The target is a Debye temperature of 187.84 K, within 10.00 K. There are 9 crystals that contain yttrium to choose from. Candidates are calculated one by one, using PET-OMat-S in UPET.

Each candidate comes with a known mean atomic mass. The values are listed here.

| candidate | structure | mean atomic mass (u) |
|---|---|---|
| CsYSn2O6 | P4/mmm | 56 |
| YInAg | I4mm | 104 |
| GdY | R-3m | 123 |
| YRh2ReSi2 | Cmmm | 90 |
| YBi | rock salt | 149 |
| YTi2N | P6_3/mmc | 50 |
| Y2Sc3AlN6 | Cm | 35 |
| LaYRe4Si2C2 | Amm2 | 105 |
| Y2Ni2SiTe | R3m | 75 |

Among crystals that contain yttrium, a higher mean atomic mass mostly goes with a lower Debye temperature. Earlier results show this. We use it to pick the next candidate.

The first candidate is Y2Sc3AlN6. Its Debye temperature comes out at 681.33 K.

The result is above the target. A crystal with a higher mean atomic mass is needed. YBi has a mean atomic mass of 149 u, and it gives 192.36 K.

The search ends here. This crystal is the one sought.